**Tuning the volume per atom of MnCo (R-3m) through the strain along [11-20] under uniaxial stress**

At which strain along [11-20] under uniaxial stress does the volume per atom of MnCo (R-3m) reach 10.719 Å³, within 0.010 Å³? Calculations with MACE-MPA-0 in MACE are used to find out. Results can be obtained at -2, -1, 0, +1 and +2 %, but not at intermediate settings.

Starting at −1 %, the calculation returns 10.667 Å³.
The value so far is too low. Since stretching a crystal usually gives it more volume, the next setting is 0 %. It gives 10.726 Å³.
With the target at 10.719 Å³, the result falls within the tolerance. The search therefore stops.
An interpolation between the runs places the exact value of 10.719 Å³ near −0.12 %.